The question is at which biaxial strain in the (0001) plane the volume per atom of VAlO3 (R-3) reaches 8.7 Å³, to within 0.1 Å³. We answer it by calculation with PBEsol in VASP 6.6.1. It is worth stating the constraint explicitly: the only settings available for runs are -4.5, -3, -1.5 and 0 %.

A first run at 0 % yields 9.2 Å³.

The value so far is too high. Since stretching a crystal usually gives it more volume, the next setting should lie on the side this indicates, and so we take -3 %, which gives 8.9 Å³.

A straight line through the last two runs reaches the target at about -5.0 %. The nearest available setting is -4.5 %, and it gives 8.7 Å³.

The result is close enough to the target of 8.7 Å³, and no further runs are needed.